Searching over share of W replaced by Ta for a target density in HfWN2 (P-6)

Using SevenNet-0 in SevenNet, I searched for the share of W replaced by Ta that brings the density of HfWN2 (P-6) to 13.942 g/cm³, within 0.050 g/cm³. The settings are limited to 0, 33.3, 66.7 and 100 %, so any run has to use one of them.

At 66.7 %, the first run gave 13.509 g/cm³.

The value is too low, and one run alone does not show the direction. A second run at 100 % gave 13.309 g/cm³.

This took the value further from the target. I went the other way, to 33.3 %, and got 13.837 g/cm³.

The value moved the right way, not far enough. At 0 %, further on, I got 14.063 g/cm³.

No setting met the tolerance. The target of 13.942 g/cm³ lies between the results for 0 % and 33.3 %, which are neighbouring settings, but neither result is close enough. The closer of the two is 33.3 %, at 13.837 g/cm³. A straight line between the two results reaches the target at about 18 %.